The question is at which share of O replaced by S the lattice parameter a of MnO2 (Pnma) reaches 10.052 Å, within 0.040 Å. We answer it with PBEsol calculations in VASP 6.6.1. Runs exist for 0, 25, 62.5, 75 and 100 %. Those are the only settings we can pick from.

Starting at 75 %, the result is 9.964 Å. The result is too low. To find out which direction helps, we make a second run at 62.5 %, which comes out at 9.888 Å. If we draw a straight line through the last two runs, it reaches the target at about 89 %. The nearest setting we can use is 100 %, and that gives 10.055 Å. That is within the tolerance, so the search ends here, after three runs.